Finding a crystal with a wanted formation energy among crystals that contain tungsten

This search goes through 12 crystals that contain tungsten to find one with a formation energy of −0.5272 eV/atom, within 0.0300 eV/atom. The formation energy is calculated with rev-vdW-DF2 in CP2K 2026.2, one candidate at a time. To guide the choice, the table below gives the known mean atomic mass for every candidate.

| candidate | structure | mean atomic mass (u) |
|---|---|---|
| WSiGe | I4mm | 95 |
| Ta2Nb3WC3N3 | P31m | 75 |
| ZrWSnSe6 | P3m1 | 96 |
| W2Te3S | Pm | 130 |
| Hf2TaNbWC5 | Cm | 87 |
| W4TeSe3S4 | Pm | 102 |
| W3MoTe2Se2S4 | Pm | 99 |
| W4Te7S | Cm | 138 |
| ZrWSe4 | P3m1 | 98 |
| ReW3Se6S2 | P3m1 | 106 |
| TiWTe2S2 | P3m1 | 92 |
| NbW3Se8 | Pm | 106 |

What do earlier results for crystals that contain tungsten tell us? Mostly, a higher mean atomic mass goes together with a higher formation energy, and we will let this guide the choice. The first candidate is Ta2Nb3WC3N3, and its formation energy comes out as −0.9172 eV/atom. That falls short, so the next candidate is ZrWSe4, with a higher mean atomic mass of 98 u. Its result is −0.7501 eV/atom. Using a straight line through the two latest results, the estimate is a mean atomic mass of about 129 u. Of the candidates left, W2Te3S (130 u) is closest, and its result is −0.1824 eV/atom. The value lies above the target. A crystal with a lower mean atomic mass is therefore next: ReW3Se6S2, whose mean atomic mass is 106 u. It gives −0.5298 eV/atom. Here we have found the crystal we wanted, after four runs.